### Screening crystals that contain scandium by effective electron mass

This search goes through 14 crystals that contain scandium to find one whose effective electron mass is 0.802 mₑ, within 0.090 mₑ. Candidates are run one at a time with r2SCAN in VASP. The crystal structures were relaxed beforehand with PBE, a different method from the one used for these values. The table below lists the minimum direct gap of every candidate, as known from earlier calculations.

```
candidate  structure  minimum direct gap (eV)
Sc5In3N8        Pmm2                     1.39
ScAl3N4         P3m1                     3.41
SrSc2SnO6         R3                     3.79
ScAlO3           R3m                     4.91
ScTaO4        I4_1md                     3.89
KScHf2O6        Pmm2                     3.77
ScInN2        P4/nmm                     1.03
Sc2GeSnO6         R3                     2.52
ScAlIn2O6         R3                     3.37
ScInN2        P4/mmm                     1.16
Sc2AlGaO6         R3                     5.17
YSc2In2N5       Imm2                     1.40
ScGa2InO6         R3                     3.29
ScAlGa2O6         R3                     4.60
```

To choose the next candidate, the workflow relies on earlier results for crystals that contain scandium: in these, a larger minimum direct gap mostly comes with a larger effective electron mass.

The search begins with Sc5In3N8, whose effective electron mass is 0.380 mₑ. Too low, so we choose a larger minimum direct gap. The next candidate is Sc2GeSnO6 (2.52 eV), which gives 0.827 mₑ. This crystal therefore meets the target of 0.802 mₑ, and the search is complete after two runs.